Among 10 crystals of two elements, which one has a maximum zone-centre phonon frequency without LO shift of 217.0 cm⁻¹ to within 20.0 cm⁻¹? We calculate the maximum zone-centre phonon frequency without LO shift with PBE in the unnamed plane-wave code, taking one candidate at a time. We begin from the volume per atom of the candidates, taken from earlier calculations and given in the table that follows.

\begin{tabular}{lrr}
\hline
candidate & structure & volume per atom (Å³) \\
\hline
ZrZn2 & cubic Laves & 16.852 \\
SrF2 & Pnma & 15.358 \\
NbZn2 & cubic Laves & 15.077 \\
BP & R-3m & 11.814 \\
LaHg2 & P6/mmm & 27.021 \\
TiCu & NiAs type & 16.433 \\
AgI & wurtzite & 36.416 \\
ZnSn & I-4m2 & 23.130 \\
ZnS & R3m & 20.171 \\
B2Te5 & I4/m & 28.038 \\
\hline
\end{tabular}

We know from earlier results that, within crystals of two elements, a larger volume per atom usually comes with a lower maximum zone-centre phonon frequency without LO shift, and we let this guide the choice.

1. We begin with LaHg2, whose maximum zone-centre phonon frequency without LO shift comes out at 109.2 cm⁻¹.
2. The result lies below the target, and we therefore turn to a crystal with a smaller volume per atom: ZnS, whose volume per atom is 20.171 Å³. It gives 324.6 cm⁻¹.
3. A linear estimate based on the last two points places the target at a volume per atom of roughly 23.593 Å³. We therefore calculate ZnSn, whose volume per atom of 23.130 Å³ is closest, and obtain 136.5 cm⁻¹.

Here the search stops with no hit. The rule behind the search, applied to the results gathered so far, calls for a volume per atom between 20.171 Å³ and 23.130 Å³. No candidate left untried lies between these bounds. The best result obtained is still that of ZnSn, which gave 136.5 cm⁻¹.